Finding the strain along [001] under uniaxial stress at which Zr5TiN6 (C2/m) reaches a target volume per atom

We want a volume per atom of 11.929 Å³ for Zr5TiN6 (C2/m), within 0.010 Å³. The setting to change is the strain along [001] under uniaxial stress. All runs are PET-OMat-S calculations in UPET 0.3.1. We can only run the calculation at 0, +1.5, +3 and +4.5 %. No other settings are available.

We start at 0 %. The result is 11.773 Å³.

With the value too low, and knowing that stretching a crystal usually gives it more volume, we choose +1.5 %. This run gives 11.850 Å³.

A linear estimate puts the target at about +3.0 %. We choose the nearest setting, +3 %. The run gives 11.931 Å³.

The result lies within the tolerance of the target value. We stop.